# Reaching a target mean nearest-neighbour distance in In4Se3S (single layer) by adjusting the biaxial strain in its plane

The question is at which biaxial strain in its plane the mean nearest-neighbour distance of In4Se3S (single layer) reaches 2.614 Å, within 0.001 Å. Calculations with r2SCAN in VASP are used to answer it. Runs can be carried out at 0, +0.8, +1.6 and +2.4 %, and at no other setting.

Starting at 0 %, the calculation returns 2.606 Å. So far the value is too low. The relevant fact is that stretching a crystal usually moves its atoms apart. Accordingly, +1.6 % is tried next. Its result is 2.622 Å. The last two runs define a straight line that meets the target at roughly +0.80 %. The setting +0.8 % lies closest to this. It gives 2.614 Å. The target of 2.614 Å is thus met within the tolerance. The search ends after three runs.